**Search over pressure for a target band gap in KF (rock salt)**

This section follows a search for the pressure that brings the band gap of KF (rock salt) to 6.76 eV, with a tolerance of 0.05 eV, based on PBEsol runs in PySCF 2.15.1. The calculations start from structures that had already been relaxed with r2SCAN. Runs are available at 0, 2.5, 5, 7.5 and 10 GPa and at no other settings, which means the setting in question can only be one of these.

A first calculation at 0 GPa yields 6.18 eV. With the first run placed at an extreme setting and its result too low, the remaining choices all lay on one side of it. The search therefore continued with 2.5 GPa, and the result there was 6.50 eV.

From a straight line through the last two runs, the target should be reached at about 4.5 GPa. The next run is therefore made at 5 GPa, the nearest setting available, and gives 6.76 eV. This satisfies the tolerance, and the search is complete.